## Matching a target entropy at 298 K within a set of crystals of space group P-43m

Target: an entropy at 298 K of 31.20 J/(K·mol of atoms), within 1.00 J/(K·mol of atoms), among 9 crystals of space group P-43m. Candidates are calculated one at a time with PET-OMAD-S in UPET 0.3.1. The table below lists the mean nearest-neighbour distance of every candidate, taken from earlier calculations.

| candidate | mean nearest-neighbour distance (Å) |
|---|---|
| GaB3As4 | 2.1488 |
| Zn3BeS4 | 2.1980 |
| Zn4Se3S | 2.3771 |
| Si4GeC3 | 1.9936 |
| Be4SeS3 | 2.1183 |
| In4Sb3As | 2.7272 |
| Zn4Te3S | 2.4693 |
| Ga4PN3 | 2.0317 |
| ZnCd3Te4 | 2.7108 |

Guide for the choice: in earlier results on crystals of space group P-43m, those with a larger mean nearest-neighbour distance mostly had a higher entropy at 298 K. First candidate: ZnCd3Te4. Its entropy at 298 K is 45.53 J/(K·mol of atoms). A candidate with a smaller mean nearest-neighbour distance should bring the value down. The next one is Zn4Te3S, whose mean nearest-neighbour distance is 2.4693 Å, and it gives 38.42 J/(K·mol of atoms). By a linear estimate from the last two results, the target lies at about 2.2241 Å in mean nearest-neighbour distance. Next is Zn3BeS4 (2.1980 Å): 25.66 J/(K·mol of atoms). The last two results, joined by a straight line, place the target near a mean nearest-neighbour distance of 2.3158 Å. Zn4Se3S, with 2.3771 Å, is closest of those left. Result: 34.65 J/(K·mol of atoms). Outcome: no match. Expected mean nearest-neighbour distance: 2.1980 Å to 2.3771 Å, based on results to date and the rule guiding the search. Untried candidates in this interval: none. Closest: Zn4Se3S, at 34.65 J/(K·mol of atoms). Total: four runs.